Aim: find the biaxial strain in the (0001) plane at which SnSeS (P6_3mc) has a density of 5.329 g/cm³, within 0.010 g/cm³. Calculations with PBE+D3(BJ) in VASP 6.6.1. Settings that can be run are limited to -1.5, -0.75, 0, +0.75 and +1.5 %.

The first calculation, at −0.75 %, yields 5.305 g/cm³.

The value is too low. Stretching a crystal usually lowers its density, so the search moves to −1.5 %, which gives 5.355 g/cm³.

The target 5.329 g/cm³ falls between the results of the neighbouring settings −1.5 % and −0.75 %. Neither is within tolerance. Best available: −0.75 %, 5.305 g/cm³. By linear interpolation the target would be reached near −1.11 %.